We look for the strain along [100] under uniaxial stress at which TiFe2O5 (Cmcm) has a transverse strain of 0.58 %, within 0.10 %. The runs use rigid-ion Morse in LAMMPS 22 Jul 2025. The calculations are restricted to the settings -3, -1.5, +1.5 and +3 %.

The first run, at +1.5 %, gives −0.55 %. The current result is too low. It is known that a crystal that is stretched in one direction usually shrinks across it. The search therefore moves to −1.5 %, which yields 0.60 %.

The deviation from the target 0.58 % is within the tolerance. The search ends here. An exact value of 0.58 % corresponds, by interpolation, to about −1.45 %.